Among 11 films with (010) faces, one with an ionisation energy of 5.7 eV, within 0.1 eV, is sought. Calculations with HSE06@PBE in GPAW are run one candidate at a time. These calculations start from structures relaxed with a different method, PBE.

Earlier calculations report the band gap for all candidates. The values are collected in the following table.

<table>
<tr><th>candidate</th><th>crystal structure</th><th>film</th><th>band gap (eV)</th></tr>
<tr><td>AlGa5As6(010)</td><td>Cm</td><td>12.2 Å</td><td>1.57</td></tr>
<tr><td>Cd3Te2Se(010)</td><td>Imm2</td><td>20.6 Å</td><td>1.49</td></tr>
<tr><td>AlGa3InAs5(010)</td><td>Cm</td><td>6.2 Å</td><td>0.96</td></tr>
<tr><td>LaBO3(010)</td><td>P2_1/m</td><td>10.3 Å</td><td>6.35</td></tr>
<tr><td>BaS2(010)</td><td>C2/c</td><td>7.2 Å</td><td>2.18</td></tr>
<tr><td>HfO2(010)</td><td>Pca2_1</td><td>15.2 Å</td><td>5.28</td></tr>
<tr><td>ZnSiN2(010)</td><td>Pna2_1</td><td>15.8 Å</td><td>3.94</td></tr>
<tr><td>Ga2Te3(010)</td><td>Cc</td><td>12.9 Å</td><td>1.18</td></tr>
<tr><td>NbBiO4(010)</td><td>P2/c</td><td>17.2 Å</td><td>3.92</td></tr>
<tr><td>Al2InP3(010)</td><td>–</td><td>12 Å, P at the surface</td><td>1.79</td></tr>
<tr><td>SiGe2Sn3C6(010)</td><td>Cm</td><td>15.3 Å</td><td>1.20</td></tr>
</table>

Earlier results for films with (010) faces show a trend. Those with a larger band gap mostly have a higher ionisation energy. We use this to guide the choice.

The search begins with ZnSiN2(010). Its ionisation energy is 7.1 eV. Too high. A crystal with a smaller band gap is next. Al2InP3(010) has 1.79 eV and gives 6.0 eV. Joining the last two results by a straight line points to a band gap near 1.20 eV. SiGe2Sn3C6(010) is nearest among those left, with 1.20 eV, and gives 5.5 eV. The last two results, on a straight line, put the target near 1.44 eV in band gap. The nearest remaining candidate, Cd3Te2Se(010) (1.49 eV), gives 5.7 eV. This crystal meets the target. The search took four runs.